The question here is which of 14 crystals of space group Imm2 has a maximum zone-centre phonon frequency without LO shift of 375.2 cm⁻¹, within 20.0 cm⁻¹. The maximum zone-centre phonon frequency without LO shift was calculated with PBE in VASP, for one candidate at a time. Earlier calculations give the mean nearest-neighbour distance of every candidate. These values are collected in the table below.

<table>
<tr><th>candidate</th><th>mean nearest-neighbour distance (Å)</th></tr>
<tr><td>Al5P4N</td><td>2.1981</td></tr>
<tr><td>AlGa4SbAs4</td><td>2.5155</td></tr>
<tr><td>AlGa2Sb3</td><td>2.6906</td></tr>
<tr><td>Ga2SbAs2P</td><td>2.4942</td></tr>
<tr><td>Ga4InP5</td><td>2.3993</td></tr>
<tr><td>Sc2AlIn2N5</td><td>2.2056</td></tr>
<tr><td>Al3Sb2As</td><td>2.5611</td></tr>
<tr><td>Al2In3Sb3As2</td><td>2.6856</td></tr>
<tr><td>B5P3N2</td><td>1.7202</td></tr>
<tr><td>AlGa4Sb5</td><td>2.6921</td></tr>
<tr><td>Ga3In2P5</td><td>2.4171</td></tr>
<tr><td>AlB2N3</td><td>1.6217</td></tr>
<tr><td>Nb2CS</td><td>2.3437</td></tr>
<tr><td>Al2GaSb2As</td><td>2.5615</td></tr>
</table>

The choice is guided by earlier results for crystals of space group Imm2: those with a larger mean nearest-neighbour distance mostly have a lower maximum zone-centre phonon frequency without LO shift.

A first calculation for Ga2SbAs2P gives 292.7 cm⁻¹. Since the result is too low, we moved to a smaller mean nearest-neighbour distance and calculated Nb2CS (2.3437 Å), obtaining 535.0 cm⁻¹. A straight line through the last two results puts the target at a mean nearest-neighbour distance of about 2.4430 Å. Of the candidates left, Ga3In2P5 comes nearest (2.4171 Å), and it gives 353.6 cm⁻¹. The linear estimate based on the last two results is a mean nearest-neighbour distance of about 2.4084 Å. We therefore calculated Ga4InP5, whose mean nearest-neighbour distance of 2.3993 Å is the closest among those left, and obtained 364.3 cm⁻¹. This crystal is the one we were looking for, and the search ends here.